**MgP4 (P2_1/c): finding the right share of P replaced by As for a target reflectance at 589 nm**

Task: tune the share of P replaced by As until MgP4 (P2_1/c) has a reflectance at 589 nm of 31.61 %, within 0.20 %. All runs are r2SCAN in VASP. The available settings are limited to 0, 12.5, 50, 75 and 100 %, and the answer must be sought among these.

First run at 100 %: 38.59 %.

Since the first run already used an extreme setting and its value was too high, the search can only move one way. 75 % is next and gives 36.07 %.

Drawing a straight line through the last two points puts the target near 31 %. So next is 12.5 %: 32.20 %.

The linear estimate says about 3 %. We ran the nearest available setting, 0 %, and got 31.68 %.

That is within the tolerance, so the search stops here after four runs.